**Finding the pressure at which HgSe (rock salt) reaches a target Fermi velocity**

For HgSe (rock salt), the aim is to find the pressure at which the Fermi velocity comes to 6.42 ×10⁵ m/s, within 0.03 ×10⁵ m/s, using PBEsol calculations in SIESTA. Only the settings 0, 1.5, 3, 4.5 and 6 GPa were available for the runs.

At 4.5 GPa, the first run yields 6.74 ×10⁵ m/s. This is too high, and a single run does not show which way to go, so a second run is made at 3 GPa. It gives 6.60 ×10⁵ m/s. Drawing a straight line through the last two results puts the target at about 1.1 GPa, so the next run is at 1.5 GPa, the nearest setting available. It gives 6.44 ×10⁵ m/s. Here the tolerance is met, and the search stops after three runs in total.